Among 15 crystals of space group Cm, one with a density of 4.2 g/cm³ is wanted. Results within 0.3 g/cm³ count as a match. The density comes from PBEsol calculations in VASP, done for one candidate after another.

The mean atomic mass is already known for every candidate. It is listed in the table below.

| candidate | mean atomic mass (u) |
|---|---|
| LaTi2BiO6 | 53.96 |
| CuAg2Se3C3N3 | 49.52 |
| Mg3Zn2Se2S3 | 45.78 |
| VW3N5 | 74.72 |
| K4Sb3Br3 | 76.14 |
| In3Ag3TeSe5 | 99.21 |
| Ba2SrCdSiGe4 | 88.14 |
| Pt8Si5Ge3 | 119.93 |
| AlGaIn2Sb2As2 | 89.96 |
| ScAl2GaN4 | 28.08 |
| Al2In4As3P3 | 69.24 |
| AlGa4BAs6 | 63.85 |
| CrFeOs2Sb6As2 | 114.06 |
| Zn4Te3S | 84.55 |
| GeSn3Te2Se2 | 105.24 |

Earlier results for crystals of space group Cm show a trend. Those with a higher mean atomic mass mostly have a higher density. We use this to guide the choice.

I started with Al2In4As3P3. The calculation gives 4.6 g/cm³. The last result is above the target. So I looked for a lower mean atomic mass. AlGa4BAs6 has a mean atomic mass of 63.85 u and gives 5.0 g/cm³. For AlGa4BAs6, the value went further from the target. This does not fit the rule of thumb. The mean atomic mass alone does not decide the result. I continued the search. Since the value is too high, the search moves to a lower mean atomic mass. The next candidate is LaTi2BiO6, with 53.96 u. It gives 7.4 g/cm³. Against the rule of thumb, LaTi2BiO6 moved the result away from the target. This shows that the mean atomic mass is not all that counts. The search is not finished yet. Since the value is too high, the search moves to a lower mean atomic mass. The next candidate is ScAl2GaN4, with 28.08 u. It gives 4.0 g/cm³. The result lies within the tolerance. This crystal is the answer, found after four runs.